Which crystal has an electron affinity of 1.7 eV, within 0.1 eV? There are 13 films with (11-20) faces to choose from. We calculate the electron affinity for one at a time, with PW91 in SIESTA. The atomic positions and cells had already been relaxed with PBE. Each candidate's band gap is known from earlier calculations and is shown in the table.

| candidate | crystal structure | film | band gap (eV) |
|---|---|---|---|
| AlGa2SbP2(11-20) | P3m1 | 6.1 Å | 0.28 |
| SrCaTeS(11-20) | R3m | 6.6 Å | 1.34 |
| MgZn2SeS2(11-20) | P3m1 | 7.9 Å | 2.71 |
| LiO(11-20) | P6_3/mmc | 4.7 Å | 1.83 |
| BaCuP(11-20) | P6_3/mmc | 4.2 Å | 1.00 |
| InBPN(11-20) | P3m1 | 8.4 Å | 0.52 |
| Sc3Al2GaN6(11-20) | – | 9 Å, Ga at the surface | 0.97 |
| AlBN2(11-20) | P3m1 | 8.6 Å | 2.75 |
| GaInN2(11-20) | R3m | 6.8 Å | 0.86 |
| NaHClF(11-20) | R3m | 6.1 Å | 4.97 |
| Sn4PbTe2S3(11-20) | R3m | 4.3 Å | 1.26 |
| ZnSiN2(11-20) | R3m | 9.3 Å | 1.22 |
| Al2BAs3(11-20) | P3m1 | 3.8 Å | 1.62 |

To choose, we look at earlier results for films with (11-20) faces. There, a smaller electron affinity mostly goes with a larger band gap. We start with Sc3Al2GaN6(11-20). The result is 2.8 eV. The value is above the target. The next candidate should have a larger band gap. We take LiO(11-20), whose band gap is 1.83 eV. The result is 2.6 eV. This is too high. So we pick a crystal with a larger band gap: AlBN2(11-20), with 2.75 eV. It gives 2.4 eV. We are too high. A crystal with a larger band gap should help. NaHClF(11-20) has 4.97 eV and gives 1.7 eV. The search ends here, since this crystal is the one we looked for.